Which of 11 crystals of space group Cmmm has a density of 7.9 g/cm³, within 0.2 g/cm³? The density is calculated with PBE in SIESTA, one candidate at a time.

For all candidates the mean atomic mass is known and listed below.

| candidate | mean atomic mass (u) |
|---|---|
| ZrHfSe4 | 98 |
| GePbS4 | 68 |
| Ga3Ni5 | 63 |
| VWSi4 | 58 |
| ZrHfO4 | 56 |
| FeNi2Sn3 | 88 |
| AgPd3 | 107 |
| ZrTiO4 | 34 |
| BaSr2Sn3O9 | 54 |
| SrLi2TaNbO7 | 41 |
| Na5In3O4 | 44 |

For crystals of space group Cmmm, earlier results link a higher mean atomic mass to a higher density in most cases. The choice follows this rule.

Starting with Na5In3O4 gives a density of 4.0 g/cm³. The value falls short of the target, so the next candidate has a higher mean atomic mass. ZrHfSe4, at 98 u, gives 6.0 g/cm³. The result lies below the target, so AgPd3 is tried next, as its mean atomic mass is higher (107 u). It gives 11.2 g/cm³. The three runs ended without a result for 7.9 g/cm³. No untried candidate has a mean atomic mass between 98 u and 107 u, the range in which the results and the search rule place the wanted crystal. The closest was ZrHfSe4, with 6.0 g/cm³.